Among 16 crystals of three elements, a crystal with a bulk modulus of 307.51 GPa within 10.00 GPa is sought. The bulk modulus is calculated for one candidate at a time, with SevenNet-l3i5 in SevenNet 0.13.0.

For each candidate, the volume per atom has been obtained in earlier calculations. The values are as follows.

| candidate | structure | volume per atom (Å³) |
|---|---|---|
| MgGeO2 | R-3m | 11.5 |
| Sc4Se3O3 | R32 | 17.5 |
| Ta2WN3 | R32 | 10.5 |
| Sn6Se5S | P2/m | 27.3 |
| VWN | R3m | 11.4 |
| Au2PdPt12 | C2/m | 16.0 |
| TiNbCo6 | P-6m2 | 11.9 |
| Ti3Co8W | R3m | 12.2 |
| VMnN2 | R-3m | 8.8 |
| NiIrGe | P4/nmm | 13.5 |
| CuAgSn3 | P3m1 | 23.4 |
| TiNiSi2 | P4/mmm | 12.9 |
| PdPtSi | half-Heusler | 15.7 |
| La4B2O5 | C2/m | 14.5 |
| AuHgGe8 | C222 | 21.0 |
| Fe2Ni5Pt | P4/mmm | 11.8 |

The choice is guided by earlier results for crystals of three elements, in which a larger volume per atom mostly came with a lower bulk modulus.

The bulk modulus of La4B2O5, taken first, comes out as 107.95 GPa.

With the result too low, VMnN2 is calculated next, as its volume per atom of 8.8 Å³ is smaller. The value obtained is 300.31 GPa.

This result is close enough to 307.51 GPa, and the crystal is taken as the one sought. In total, two runs were made.